The shear strain ε_xy at which Si (diamond) attains a given band gap

Calculations with PBE in the unnamed code serve to find the shear strain ε_xy at which the band gap of Si (diamond) equals 0.35 eV within 0.02 eV. No settings other than 0, +0.29, +0.57, +0.86, +1.14, +1.43, +1.71 and +2 % were accessible to the calculations.

The first run, at 0 %, gives 0.61 eV. The first run, at the extreme end of the available settings, gives a value above the target, so only the settings on one side remain. The next is +0.86 %, which gives 0.52 eV. By a linear estimate from the last two runs, the target lies at about +2.48 %. The nearest setting, +2 %, yields 0.28 eV. A linear estimate from the last two runs puts the target near +1.67 %. The closest setting available is +1.71 %, which gives 0.35 eV. This lies within the tolerance, and the search ends after four runs.